Which of 13 films that contain indium has a surface energy of 1.07 J/m² within 0.08 J/m²? To answer this, the surface energy was calculated candidate by candidate using PBEsol in the unnamed plane-wave code. The mean nearest-neighbour distance of each candidate, taken from earlier calculations, is listed below.

| candidate | crystal structure | film | mean nearest-neighbour distance (Å) |
|---|---|---|---|
| Ga3In2As5(11-20) | R3m | 8.3 Å | 2.475 |
| Sc3InN4(11-20) | R-3m | 4.8 Å | 2.171 |
| InAu3Sb2(100) | I4/mmm | 7.9 Å | 2.764 |
| AlIn2Cu3O6(010) | C2/m | 4.7 Å | 1.864 |
| Sc6In2O(111) | Fm-3m | 20.5 Å | 2.400 |
| GaInAg2Se4(100) | I-4 | 12.0 Å | 2.453 |
| Zr2InC(10-10) | P6_3/mmc | 14.4 Å | 2.464 |
| In4Te3(10-11) | R-3m | 7.4 Å | 2.973 |
| AlGa4InAs2P4(010) | Cm | 11.9 Å | 2.376 |
| Ga2In3As2P3(11-20) | R3m | 6.1 Å | 2.469 |
| AlInO3(10-10) | P6_3/mmc | 5.6 Å | 1.894 |
| ZnInAsTe(11-20) | R3m | 4.3 Å | 2.488 |
| In5Sb2AsP2(11-20) | R3m | 8.7 Å | 2.615 |

Earlier results for films that contain indium show that those with a larger mean nearest-neighbour distance mostly have a lower surface energy. This trend guided the choice of candidates.

The first candidate is AlInO3(10-10), with a surface energy of 0.94 J/m². Since the value falls short of the target, AlIn2Cu3O6(010) was taken next because of its smaller mean nearest-neighbour distance of 1.864 Å. The result is 1.12 J/m². This crystal meets the criterion, and the search stops here.